### Screening crystals of two elements for a target Debye temperature

Which of 14 crystals of two elements has a Debye temperature of 195.17 K within 10.00 K? Debye temperature is calculated one candidate at a time with PET-OMat-S in UPET.

Each candidate with its mean atomic mass, known beforehand:

```
candidate	structure	mean atomic mass (u)
GeSb	rock salt	97.2
MoPb2	P6_222	170.1
CoCu3	P6_3/mmc	62.4
NiIr5	P-6m2	170.0
SnC	rock salt	65.4
Al2Co	CdI2 type	37.6
Co3Ge2	P-6m2	64.4
TaW6	R-3	183.4
Sn3N4	P31c	58.9
Al7Ag	Fm-3m	37.1
Si5Ge7	C2	54.1
Cd3Sb2	Pn-3m	116.2
TiW4	C2/m	156.6
ZnPt	P4/mmm	130.2
```

In earlier results for crystals of two elements, mean atomic masses and Debye temperatures mostly move in opposite directions: a higher mean atomic mass usually means a lower Debye temperature. This guides the choice.

ZnPt first. Its Debye temperature comes out as 282.82 K.

The result is too high, which points to a higher mean atomic mass. The next candidate is therefore MoPb2, with a mean atomic mass of 170.1 u, and it gives 194.31 K.

Close enough to 195.17 K, so this is the crystal sought.